The volume per atom of AgW (Cmmm) is to be brought to 15.62 Å³, with a tolerance of 0.03 Å³, by varying the pressure. All values are obtained from PET-OMAD-S calculations in UPET. Calculations can be carried out at the following settings only: 0, 2.5, 5 and 7.5 GPa.

First, the calculation is carried out at 0 GPa. The result is 16.01 Å³. It is known that pressure lowers the volume per atom. With the current value too high, the setting is therefore moved to 5 GPa, and 15.63 Å³ is obtained. The required value, 15.62 Å³, is reproduced within the tolerance, and the search is concluded.